## ScN (rock salt): which biaxial strain in the (001) plane gave the mean nearest-neighbour distance we were after

The question was at which biaxial strain in the (001) plane the mean nearest-neighbour distance of ScN (rock salt) would reach 2.227 Å, within 0.001 Å, and we answered it with PBEsol calculations in SIESTA. Only the settings 0, +0.8, +1.6 and +2.4 % are admissible for the calculations.

To begin with we ran at +2.4 %, and the result was 2.211 Å. That first run, at the outermost setting, gave a value that was too low. Nothing lay past it, so we went the other way to +0.8 %, and the result was 2.227 Å. That landed within the tolerance, which ended the search.